### Locating the pressure at which K3NaS2O8 (P-3m1) attains a required band gap

To identify the pressure giving a band gap of 8.65 eV (tolerance 0.06 eV) for K3NaS2O8 (P-3m1), we performed PBE0@PBE calculations in GPAW at several settings. The atomic positions and cell parameters used were those obtained from a previous PBEsol relaxation. Runs are available at 0, 2.5, 5, 7.5 and 10 GPa and at no other settings.

The initial setting of 0 GPa results in 8.22 eV. An undershoot at the very first run, which used the outermost setting, leaves a single direction open. Moving one step in that direction, to 5 GPa, gives 8.93 eV.

The last two values, joined by a straight line, point to about 3.0 GPa. Since 2.5 GPa is the closest available setting, it was used next and gives 8.62 eV. This meets the target within the tolerance, and the search is therefore complete.